Among 15 crystals that contain cobalt, the one with a density of 7.16 g/cm³, within 0.20 g/cm³, was sought by calculating one candidate after another with r2SCAN in VASP. Known values of the mean atomic mass for all candidates are collected in the following table.

\begin{tabular}{lr}
\hline
candidate & mean atomic mass (u) \\
\hline
CoNi3Si4 (Pmc2\_1) & 43.42 \\
AlCoBi2O6 (R3) & 59.99 \\
Mn3GaCo4 (Cmmm) & 58.78 \\
Al3Co (P4/mmm) & 34.97 \\
YCo2 (cubic Laves) & 68.92 \\
CoRuSiGe (P4mm) & 65.18 \\
Fe13Co3 (P4/mmm) & 56.42 \\
Co6NiPt (P-6m2) & 75.92 \\
In2Co (P4/mmm) & 96.19 \\
Co5Mo3 (R32) & 72.81 \\
V2CoRuSi2 (Pmn2\_1) & 53.01 \\
CoAs2 (Pnnm) & 69.59 \\
Co2Pt2SiGe3 (Pm) & 94.25 \\
CoPtSi4 (R-3m) & 61.06 \\
Co4Se7S (R3) & 68.38 \\
\hline
\end{tabular}

The choice of candidates was guided by a trend seen earlier for crystals that contain cobalt: where the mean atomic mass is higher, the density is mostly higher as well.

CoAs2 is taken first, and its density comes to 7.54 g/cm³.

Since the result lies above the target, the next candidate has a lower mean atomic mass. It is Co4Se7S, at 68.38 u, and it gives 7.14 g/cm³.

The value is close enough to 7.16 g/cm³ to identify this crystal as the one sought, after two runs.